Target: a substitution energy of 2.583 eV ± 0.100 eV, sought among 12 germanium-doped crystals. Each candidate is a separate r2SCAN calculation in the unnamed plane-wave code.

The table below lists the change in volume per atom of each candidate, taken from earlier calculations.

```
candidate,crystal structure,defect,change in volume (%)
Ba2In2O5,Ima2,"Ge-doped, cell of 36 atoms",-2.519
Ga2In6As7P,Pm,"Ge-doped, cell of 32 atoms",0.069
Al3Cu2,P-3m1,"Ge-doped, +1.6% biaxial strain in the (0001) plane, cell of 45 atoms",0.292
Hf5Si3,P6_3/mcm,"Ge-doped, cell of 48 atoms",0.194
BaBiO3,R-3,"Ge-doped, cell of 30 atoms",-4.891
Cd2Si2As3P,C2,"Ge-doped, cell of 32 atoms",1.012
GaN,wurtzite,"Ge-doped, cell of 36 atoms",1.037
AlAs,NiAs type,"Ge-doped, cell of 48 atoms",0.544
LaPt3Si,P4mm,"Ge-doped, cell of 30 atoms",0.559
MgGa2SiN4,I-42m,"Ge-doped, cell of 40 atoms",0.861
ZnGa2SiAs4,I-42m,"Ge-doped, cell of 40 atoms",0.888
BeSnAs2,I-42d,"Ge-doped, cell of 32 atoms",-1.353
```

Earlier results for germanium-doped crystals show that those with a larger change in volume per atom mostly have a higher substitution energy, and this guided the choice of candidates.

First candidate: Ge-doped BaBiO3, -1.404 eV. The value is below the target, so Ge-doped Cd2Si2As3P is chosen for its larger change in volume per atom of 1.012 %. Its result is 1.504 eV. To bring the value up, a candidate with a larger change in volume per atom is needed. Ge-doped GaN, whose change in volume per atom is 1.037 %, gives 2.643 eV. As this is close enough to the target of 2.583 eV, no further crystals were examined.